At what biaxial strain in the (0001) plane does the volume per atom of LaFe2BiO6 (R3) reach 12.66 Å³, within 0.02 Å³? We answer this with calculations using r2SCAN in the unnamed code. Only the following settings are available for runs: -1.6, -0.8, 0, +0.8 and +1.6 %.

At 0 %, the starting point, the result is 12.42 Å³. At this stage the value is too low. Physics helps with the next step: stretching a crystal usually gives it more volume. We therefore choose +0.8 %, which gives 12.54 Å³.

Drawing a straight line through the last two results, we expect the target near +1.60 %. We run at +1.6 %, the closest setting available, and obtain 12.66 Å³. This result is close enough to the target of 12.66 Å³, and we stop here after three runs.